# Determining the strain along [001] under uniaxial stress needed for a given transverse strain of ScGeSbTe2Se2 (I-4m2)

Here the aim is to adjust the strain along [001] under uniaxial stress until the transverse strain of ScGeSbTe2Se2 (I-4m2) comes within 0.030 % of 0.133 %. Each run is a calculation with SevenNet-0 in SevenNet. Only the settings -2.4, -1.2, +1.2 and +2.4 % are available for the calculations.

To begin with, we try +2.4 %, and the result is -0.268 %. The current value is too low. From physics we expect the following: a crystal that is stretched in one direction usually shrinks across it. Following this, we continue with +1.2 % and obtain -0.130 %. The last two runs define a straight line, which crosses the target at approximately -1.1 %. At the nearest available setting, -1.2 %, we obtain 0.126 %. At -1.2 % we obtain 0.126 %, which is within the tolerance. The search is complete after three runs.